Among 14 films with (110) faces, we looked for one with an ionisation energy of 4.638 eV, allowing 0.100 eV, and evaluated the candidates one by one with PBE in VASP. All structures were relaxed with PBEsol before these calculations. From earlier calculations, the candidates have the following values of band gap.

```
candidate        crystal structure                    film  band gap (eV)
HfTiO4(110)                   C2/m                  10.9 Å           3.27
SiTe2(110)                   I-42d                   6.7 Å           1.02
SiO2(110)                   C222_1                  13.1 Å           1.73
CdTe(110)              zinc blende                   9.2 Å           1.50
NaLiCl2(110)                P4/mmm                  10.7 Å           5.38
ZnF2(110)                   rutile                  10.0 Å           3.06
BaSrF4(110)                      –  8 Å, Ba at the surface           5.34
CuCl(110)              zinc blende                  13.1 Å           1.17
YInP2(110)                       –   8 Å, Y at the surface           0.57
Zn2SO(110)                  P4/mmm                   4.7 Å           1.38
AgGaS2(110)                  I-42d                   6.0 Å           1.79
TiO2(110)                     C2/m                  10.7 Å           2.74
InAs(110)              zinc blende                   6.5 Å           0.40
GaInTl2Se4(110)               P2/m                  17.0 Å           0.27
```

The choice is guided by earlier results for films with (110) faces, in which a larger band gap mostly came with a higher ionisation energy. The first candidate is ZnF2(110), whose ionisation energy comes out as 7.992 eV. Too high, so a smaller band gap was needed next. GaInTl2Se4(110), with a band gap of 0.27 eV, yields 4.624 eV. This lies within the tolerance around the target of 4.638 eV, so this crystal is the one sought, found after two runs.